### Matching a target band gap within crystals that contain carbon

We are looking for a crystal among 9 crystals that contain carbon with a band gap of 1.983 eV, give or take 0.040 eV. Each candidate is calculated in turn with TASK in GPAW. The crystal structures had been relaxed with HSE06 before these calculations.

We already have the mean atomic mass for each candidate, so we list it here:

```
candidate     structure  mean atomic mass (u)
Si3Ge4SnC8         Fmm2                    37
GeC              P6_3mc                    42
GeSiC2             P3m1                    31
GeC         zinc blende                    42
SiC              P6_3mc                    20
SiGe4Sn3C8         Fmm2                    48
Zr2HfSiC4          P3m1                    55
GeSnC2            P-4m2                    54
SiGe2SnC4    I2_12_12_1                    43
```

To choose among the candidates, we lean on earlier results for crystals that contain carbon. In those, a higher mean atomic mass mostly came with a smaller band gap.

Our first calculation is for GeC (P6_3mc). The result is 2.854 eV. The result is above the target, so we move to a higher mean atomic mass and try Zr2HfSiC4, at 55 u. It gives 1.309 eV. A linear estimate based on the last two results lands at a mean atomic mass of about 49 u. The nearest remaining candidate, SiGe4Sn3C8 (48 u), gives 2.067 eV. That is too high, so we pick a crystal with a higher mean atomic mass next: GeSnC2, whose mean atomic mass is 54 u. It gives 1.908 eV. The search ends here. From the numbers so far and the rule guiding the search, the crystal we want needs a mean atomic mass somewhere between 48 u and 54 u. None of the candidates still untested falls in that range, so we are stopping. The best we saw was GeSnC2, with 1.908 eV.